The aim here is to find the pressure at which Ba2SrTi3O9 (Cmmm) attains a lattice parameter b of 16.495 Å, to within 0.020 Å. The lattice parameter b is computed with PBE in VASP. Calculations are available only at the following settings: 0, 4, 8, 12 and 16 GPa.

We begin at 0 GPa, where the calculation yields 16.942 Å. The current value is too high, and the physics offers a clear guide here: pressure usually shortens the lattice parameters. Following this, the search turns to 8 GPa, where the value is 16.695 Å. The last two runs, joined by a straight line, point to roughly 14.5 GPa. At 16 GPa, the closest setting available, the value is 16.490 Å. With the result now inside the tolerance, the search ends. It required three runs in all.